The question is at which pressure the Fermi velocity of TiAl3 (I4/mmm) reaches 4.66 ×10⁵ m/s. A tolerance of 0.01 ×10⁵ m/s is allowed. Calculations with PBE in GPAW answer it. We can run the calculation at 0, 1.5, 3 and 6 GPa, and at no other setting.

At 0 GPa, the first run yields 4.59 ×10⁵ m/s. An extreme setting was tried first. The value there is too low. Only one direction is left open. Setting 1.5 GPa is run next. It yields 4.62 ×10⁵ m/s. The linear estimate from the last two runs is about 3.5 GPa. We run the nearest setting, 3 GPa. The result is 4.65 ×10⁵ m/s. The run at 3 GPa gives 4.65 ×10⁵ m/s, which meets the target. In total, three runs were made.